### Screening crystals of three elements for a specified volume per atom

This section searches 10 crystals of three elements for a volume per atom of 13.537 Å³, with a tolerance of 0.700 Å³. We compute the volume per atom of one candidate after another with PBEsol in Quantum ESPRESSO.

We know the mean atomic mass of all candidates in advance, as the table below shows.

| candidate | structure | mean atomic mass (u) |
|---|---|---|
| KMgSb | P4/nmm | 61.72 |
| Y2PS | P4/mmm | 60.21 |
| Ga3InN4 | Cm | 47.50 |
| Cd2BrCl3 | P-6m2 | 68.51 |
| La2ZnO4 | I4/mmm | 58.17 |
| Li2NbSe2 | P-4m2 | 52.95 |
| Al3GaSb4 | Cm | 79.71 |
| HfCoSi | half-Heusler | 88.50 |
| Hg4TeSe3 | P-43m | 145.86 |
| Zn2CdO3 | Cm | 48.53 |

Earlier results for crystals of three elements show that those with a higher mean atomic mass mostly have a larger volume per atom. This guides the choice of candidates. The first candidate is Ga3InN4, and its volume per atom comes out as 12.335 Å³. Since the result falls short of the target, the next candidate has a higher mean atomic mass. We take Zn2CdO3 (48.53 u) and find 13.144 Å³. With this crystal the search reaches its goal. It takes two runs in all.